To find a crystal with a band gap of 1.54 eV, within 0.20 eV, candidates from a set of 15 crystals that contain aluminium are calculated one by one. The calculations use PBE+D3 in CP2K 2026.2. Structural relaxation was done beforehand with PBEsol, and the values here were calculated on those structures.

Below, the candidates are listed with their mean atomic mass, which did not need to be calculated for the search.

| candidate | structure | mean atomic mass (u) |
|---|---|---|
| LiAlO2 | P4_12_12 | 16.5 |
| Al2SiO5 | P-1 | 20.3 |
| Ga3AlN4 | Cc | 36.5 |
| CaLiAlF6 | P312 | 20.9 |
| Al2InCu3O6 | C2/m | 38.0 |
| AlInO3 | P6_3/mmc | 38.0 |
| AlGaBi2 | P3m1 | 128.7 |
| Al2Ga2AsP3 | Pm | 45.2 |
| AlGaIn2O6 | P-6m2 | 42.2 |
| AlB2PN2 | Imm2 | 17.9 |
| Al4GaInP6 | C222 | 39.9 |
| AlGaIn2S6 | R3 | 51.9 |
| InAlN2 | Pmc2_1 | 42.5 |
| Al3GaIn3As7 | R3m | 72.8 |
| AlGaIn4N6 | Pm | 53.3 |

Among crystals that contain aluminium, earlier results suggest that the band gap mostly falls as the mean atomic mass rises. The search uses this to choose the next candidate.

For the first candidate, AlGaIn4N6, the calculation gives 0.21 eV. Too low, so the next choice is Ga3AlN4, whose mean atomic mass is lower (36.5 u). The result is 2.45 eV. By a linear estimate from the last two results, the target corresponds to a mean atomic mass near 43.3 u. The closest remaining candidate is InAlN2 (42.5 u), which yields 1.46 eV. This is the crystal that was looked for, found after three runs.